This part searches for a value of the biaxial strain in the (100) plane that brings the minimum direct gap of Si6GeC7 (I-4m2) to 1.27 eV. Results within 0.03 eV count as a match. The method is PBE, and the program is Quantum ESPRESSO. Runs are possible only at the following settings: -3, -2, -1 and 0 %.

At 0 %, the first run gives 1.43 eV. A value above the target at the end of the range leaves only one direction open. The run with −2 % comes next and gives 1.18 eV. The last two runs define a straight line. This line reaches the target at roughly −1.3 %. The run at the nearest setting, −1 %, gives 1.32 eV. No setting meets the target of 1.27 eV. It falls between the results for −2 % and −1 %, which are neighbours. Both results miss the tolerance. The best choice is −1 %, which gives 1.32 eV. Linear interpolation puts the target at about −1.4 %.

All runs are collected in the following table. They appear in the order in which they were done.

```
strain (%),minimum direct gap (eV)
0,1.43
-2,1.18
-1,1.32
```